The search looks among 8 crystals of the Cu3Au type for one with an elastic constant C12 of 39.50 GPa, within 7.00 GPa. Each candidate is calculated in turn with r2SCAN in VASP.

The table lists the candidates with their mean nearest-neighbour distance. The values come from earlier calculations.

| candidate | mean nearest-neighbour distance (Å) |
|---|---|
| PtRu3 | 2.703 |
| InCd3 | 3.177 |
| La3Mg | 3.632 |
| La3Al | 3.527 |
| AlPt3 | 2.751 |
| TaCo3 | 2.547 |
| LaGe3 | 3.139 |
| Pt3Ge | 2.783 |

Earlier results for crystals of the Cu3Au type suggest a rule. A larger mean nearest-neighbour distance mostly comes with a lower elastic constant C12. Candidates were chosen with this in mind. First, Pt3Ge is tried. It gives an elastic constant C12 of 200.99 GPa. This is too high. A crystal with a larger mean nearest-neighbour distance is next. This is La3Mg, with a mean nearest-neighbour distance of 3.632 Å. It gives 19.11 GPa. A straight line through the two latest results points to a mean nearest-neighbour distance near 3.537 Å. La3Al has a mean nearest-neighbour distance of 3.527 Å, the closest among those left. The result is 28.54 GPa. The result is below the target. So the next candidate has a smaller mean nearest-neighbour distance: InCd3, at 3.177 Å. It gives 35.79 GPa. The crystal meets the condition. The search took four runs.